### Searching among crystals of space group I-4m2 for a target elastic constant C44

Among 11 crystals of space group I-4m2, we look for an elastic constant C44 of 19.7 GPa, within 2.0 GPa, by computing one candidate at a time with PET-MAD-S 1.6 in UPET. We list the mean nearest-neighbour distance of all candidates, taken from earlier calculations, in the table below.

| candidate | mean nearest-neighbour distance (Å) |
|---|---|
| Al2InSb2As | 2.62 |
| LiTa2InN4 | 2.17 |
| Ga3SbAs2 | 2.50 |
| Al3SbAs2 | 2.51 |
| ZnHg4Se5 | 2.62 |
| Mg2Zn3SeS4 | 2.39 |
| Al5As2P3 | 2.40 |
| MgCd4Te3Se2 | 2.73 |
| In3SbAs2 | 2.68 |
| Hg5TeS4 | 2.60 |
| AlIn4As3P2 | 2.54 |

The choice of candidates follows a trend seen in earlier results for crystals of space group I-4m2. In these, a larger mean nearest-neighbour distance usually comes with a lower elastic constant C44.

We start with Al3SbAs2 and obtain an elastic constant C44 of 46.4 GPa. To bring the value down, we move to In3SbAs2, which has a larger mean nearest-neighbour distance (2.68 Å). Its result is 31.9 GPa. The value exceeds the target. We therefore choose MgCd4Te3Se2, whose mean nearest-neighbour distance is larger at 2.73 Å, and obtain 20.0 GPa. With this result inside the tolerance, the search identifies this crystal and concludes after three runs.